Target volume per atom of Hf2NbVN4 (C2/m): scan over strain along [010] under uniaxial stress

This search looked for the strain along [010] under uniaxial stress at which Hf2NbVN4 (C2/m) had a volume per atom of 10.82 Å³, within 0.01 Å³. All runs used SevenNet-l3i5 in SevenNet. Calculations were possible only at -1.6, -0.8, 0, +0.8 and +1.6 %, so the search was restricted to these settings.

At 0 %, the first calculation gave 10.85 Å³. The result was too high, and it is known that stretching a crystal usually gives it more volume. The search therefore moved to −1.6 %, which gave 10.79 Å³. From the last two runs, a linear estimate placed the target near −0.80 %. We used the closest available setting, −0.8 %, and obtained 10.82 Å³. This met the requirement, and no further runs were made.

The table below lists all runs described above, in the order in which they were made.

| strain (%) | volume per atom (Å³) |
|---|---|
| 0 | 10.85 |
| −1.6 | 10.79 |
| −0.8 | 10.82 |